## Dependence of the mean nearest-neighbour distance of Sr3HfTi2O9 (P4/mmm) on biaxial strain in the (110) plane

Calculations with MACE-MPA-0+D3(BJ) in MACE 0.3.16 were used to establish at which biaxial strain in the (110) plane the mean nearest-neighbour distance of Sr3HfTi2O9 (P4/mmm) comes to 2.145 Å, with a tolerance of 0.002 Å. Calculations are available only at -1.6, -0.8, 0, +0.8 and +1.6 %.

The first setting tested was 0 %, giving 2.130 Å. It is known that stretching a crystal usually moves its atoms apart. Because the current value is too low, +0.8 % was chosen next, and it yielded 2.139 Å. A straight line through the last two runs reaches the target at about +1.33 %. The nearest available setting, +1.6 %, gave 2.146 Å. This lies within the tolerance, and the search was completed.